Pressure needed for a given maximum zone-centre phonon frequency without LO shift in NbP (I4_1md)

The aim is to find the pressure at which NbP (I4_1md) has a maximum zone-centre phonon frequency without LO shift of 402.3 cm⁻¹, within 0.9 cm⁻¹. Method: PBEsol in VASP. Calculations can be done at 0, 2.5, 5 and 7.5 GPa and at no other setting.

First run: 7.5 GPa, result 407.3 cm⁻¹.

Starting at the extreme setting left a value that is too high. Every remaining setting lies on one side. The next run uses 5 GPa and gives 402.2 cm⁻¹.

That result is close enough to 402.3 cm⁻¹. The search stops after two runs.